## A screen of crystals of space group Pmm2 for a given formation energy

We search among 13 crystals of space group Pmm2 for one with a formation energy of -2.4688 eV/atom. A difference of 0.1000 eV/atom is allowed. Each candidate is calculated in turn with SevenNet-0 in SevenNet 0.13.0. The mean atomic mass is already known for every candidate. The table lists it.

| candidate | mean atomic mass (u) |
|---|---|
| Al6Ni3Rh2Ru | 53.7 |
| Sr2ZrHfO6 | 54.1 |
| SrCaHf2O6 | 58.1 |
| In2NiCuAg4 | 97.9 |
| Ca2LaTaO6 | 49.6 |
| Ba2TaBiO6 | 76.1 |
| CrFeAuPt | 125.0 |
| CuAg2Sn | 99.5 |
| Al3BSb2As2 | 60.6 |
| KGaSeO | 50.9 |
| NbPb2BiO6 | 81.2 |
| TiSnPb2Se6 | 105.5 |
| LiAlPb2O6 | 54.4 |

Earlier results for crystals of space group Pmm2 show a pattern. Those with a higher mean atomic mass mostly have a higher formation energy. We use this to choose the next candidate. Our first choice is SrCaHf2O6. The calculated formation energy is -3.3530 eV/atom. The value is below the target. Next comes Ba2TaBiO6, whose mean atomic mass is higher at 76.1 u. The result is -2.4989 eV/atom. This is the crystal we want. It took two runs to find it.